**Search among crystals that contain silicon for a wanted minimum optical phonon frequency**

Among 14 crystals that contain silicon, one with a minimum optical phonon frequency of 55 cm⁻¹ to within 6 cm⁻¹ was sought. Candidates were calculated one at a time with GFN1-xTB in tblite 0.8.0. Earlier calculations provide the mean nearest-neighbour distance of each candidate, as given in the table below.

| candidate | structure | mean nearest-neighbour distance (Å) |
|---|---|---|
| Si3Ge | P3m1 | 2.4345 |
| Si4GeSn | Imm2 | 2.4545 |
| Si4Ge5Pb | I-4m2 | 2.4989 |
| ZrSi5N8 | F-43m | 1.8916 |
| ZrSi5N8 | R-3m | 1.8622 |
| CoSi2 | fluorite | 2.3709 |
| Si3Ge3PbC | Pmm2 | 2.2202 |
| HfSi4GeN8 | F-43m | 1.9327 |
| Si3Sn2 | Cm | 2.4736 |
| Si4SnC5 | I-4 | 1.9301 |
| VSi5C6 | P-4m2 | 1.9216 |
| HfTaSi8C10 | Cm | 1.9408 |
| Si4PbC5 | I-4 | 1.9579 |
| Si5Ge3 | Cmm2 | 2.4375 |

In earlier results for crystals that contain silicon, a larger mean nearest-neighbour distance usually came with a lower minimum optical phonon frequency. Candidates were selected with this in mind.

The first candidate is Si4SnC5, with a calculated minimum optical phonon frequency of 185 cm⁻¹. The value lies above the target. The search therefore moves to CoSi2, whose mean nearest-neighbour distance of 2.3709 Å is larger, and obtains 307 cm⁻¹. This step, to CoSi2, took the result away from the target despite the rule of thumb, and the mean nearest-neighbour distance is therefore not all that matters. As the value is above the target, Si3Sn2 is chosen next for its larger mean nearest-neighbour distance of 2.4736 Å, and it gives 14 cm⁻¹. From a straight line through the two most recent results, the target corresponds to a mean nearest-neighbour distance of roughly 2.4592 Å. The nearest remaining candidate, Si4GeSn (2.4545 Å), gives 52 cm⁻¹. This crystal is therefore the one sought, and the search ends here.